**Crystals of space group C2/m: selection by mean nearest-neighbour distance**

Which of 8 crystals of space group C2/m has a mean nearest-neighbour distance of 2.41 Å, within 0.03 Å? The mean nearest-neighbour distance is calculated with PBE in VASP 6.6.1, one candidate at a time. Known values of the mean atomic mass for the candidates are as follows.

```
candidate  mean atomic mass (u)
Y2Cl3                     56.83
Nb2Cu2O7                  38.63
NaAg4Cl5                  63.17
NiAg2Hg                  118.76
NaCrO2                    26.75
CrW3Mo2N6                 73.29
Zr4V4ReW3                108.87
AlCo                      42.96
```

Previous calculations on crystals of space group C2/m show a tendency for the mean nearest-neighbour distance to be larger when the mean atomic mass is higher, and this informs the selection.

First, Y2Cl3 is calculated, giving 2.74 Å.

Since the result is too high, NaCrO2 is chosen next for its lower mean atomic mass of 26.75 u. The result is 2.11 Å.

A straight line through the last two results puts the target at a mean atomic mass of about 41.07 u. Of the candidates left, AlCo comes nearest (42.96 u), and it gives 2.43 Å.

The crystal therefore meets the requirement, and the search stops after three runs.